Our aim is a volume per atom of 10.19 Å³ for Mg2SiO4 (Pnma), within 0.03 Å³, by choosing the pressure. We find the right setting through PET-OMat-S+D3(BJ) calculations done with UPET 0.3.1. Keep in mind that runs are possible at 0, 2.5, 5 and 7.5 GPa and at no other settings.

The first run, at 0 GPa, gives 10.39 Å³. We know that pressure lowers the volume per atom. With the current value too high, this points to 5 GPa as the next setting, and the run there gives 10.02 Å³.

If we draw a straight line through the last two results, it meets the target near 2.7 GPa. We therefore run at 2.5 GPa, the closest available setting, and obtain 10.20 Å³. This value is close enough to the target, so the search is finished.